The task is to find, among 13 crystals that contain gallium, a crystal whose elastic constant C11 is 118.94 GPa to within 6.00 GPa. I run PBEsol calculations in the unnamed plane-wave code for one candidate after another. From earlier calculations I already know the formation energy of each candidate:

| candidate | formation energy (eV/atom) |
|---|---|
| Sc3GaO (Pm-3m) | −1.6209 |
| Ti3GaC2 (P6_3/mmc) | −0.8957 |
| GaIn2As2P (I-4m2) | −0.2241 |
| GaCuHg2Te4 (I-4) | −0.1897 |
| AlGa5SbAs5 (P3m1) | −0.2706 |
| Ba3GaO5 (I4/mcm) | −2.3613 |
| GaIn6P7 (R3m) | −0.2221 |
| Ga5InSb6 (P3m1) | −0.0868 |
| AlGaInSb3 (P6_3mc) | −0.0720 |
| AlGa4As5 (R3m) | −0.3394 |
| Ga5SbAsP3 (R3m) | −0.2823 |
| AlGa4As2P3 (R3m) | −0.3928 |
| Ga2Au (CdI2 type) | −0.1325 |

I choose the next candidate using a trend from earlier results: in crystals that contain gallium, a higher formation energy mostly comes with a lower elastic constant C11.

First I calculate Ga5SbAsP3, which gives 130.43 GPa.

Too high, so the next candidate should have a higher formation energy. I pick GaCuHg2Te4, with −0.1897 eV/atom, which gives 64.61 GPa.

Since the value is too low, I choose a crystal with a lower formation energy, namely AlGa5SbAs5 at −0.2706 eV/atom. Its result is 116.21 GPa.

This is the crystal I was looking for, so the search ends here.